Suppose we need the lattice parameter c of BaAg2O2 (I4_1/amd) to be 10.9017 Å, within 0.0400 Å. We find the share of Ag replaced by Cu that achieves this by calculating with SevenNet-0 in SevenNet 0.13.0 at one setting after another. Keep in mind that the search is limited to the settings 0, 25, 50, 75 and 100 %, because runs can only be carried out at these.

We begin at 25 % and obtain 10.7456 Å. The value is below the target. With only one point we cannot yet say in which direction to move, so we try 0 % next and get 10.9190 Å. At 0 % we get 10.9190 Å, close enough to 10.9017 Å, so the search ends after two runs. Interpolated between the runs we have, a value of exactly 10.9017 Å lies at about 2.5 %.